I look for a formation energy of -0.4463 eV/atom, within 0.0800 eV/atom, among 12 crystals of four elements. Each candidate is calculated separately with PBEsol in CP2K.

From previous calculations, the candidates have the following mean nearest-neighbour distances:

| candidate | structure | mean nearest-neighbour distance (Å) |
|---|---|---|
| Al3GaSb3P | Pm | 2.54 |
| HfTiGe2O8 | P-1 | 1.93 |
| HfSi2SnO8 | Pmmm | 1.85 |
| HfTi2Pb3O9 | Pmm2 | 2.05 |
| Zn4SiSnO8 | F-43m | 1.90 |
| RbLi2BiI6 | Fm-3m | 3.39 |
| Ni2Pt2SiGe3 | Pm | 2.40 |
| FeCo2NiB4 | Pm | 1.95 |
| K2TaSbO6 | P4/mmm | 2.16 |
| Hf2Nb2C3N | R3m | 2.24 |
| TaPb2BiO6 | C2/m | 2.14 |
| Al2GaInO6 | P-6m2 | 1.99 |

Among crystals of four elements, a larger mean nearest-neighbour distance has mostly gone with a higher formation energy in earlier results. This guides my choice.

Starting with K2TaSbO6: -2.0932 eV/atom.

Below target. The next choice is Al3GaSb3P, with a larger mean nearest-neighbour distance of 2.54 Å, giving -0.1581 eV/atom.

A linear estimate gives a mean nearest-neighbour distance of about 2.48 Å. Among the remaining candidates, Ni2Pt2SiGe3 is closest with 2.40 Å. It gives -0.4651 eV/atom.

This crystal meets the target. Done after three runs.